Which pressure gives Ga2S3 (R-3m) the wanted minimum direct gap

Question: at which pressure does the minimum direct gap of Ga2S3 (R-3m) reach 1.44 eV, within 0.01 eV? Answered by calculations with HSE06+D3(BJ) in the unnamed plane-wave code. Structures: relaxed with r2SCAN+D3(BJ) before these calculations. Only the following settings are open for runs: 0, 1.5, 3, 4.5 and 6 GPa.

At 3 GPa the first run gives 1.36 eV.

Too low. One run does not show which way to go, so a second run at 0 GPa: 1.45 eV.

That meets the target 1.44 eV within tolerance. Search stopped after two runs.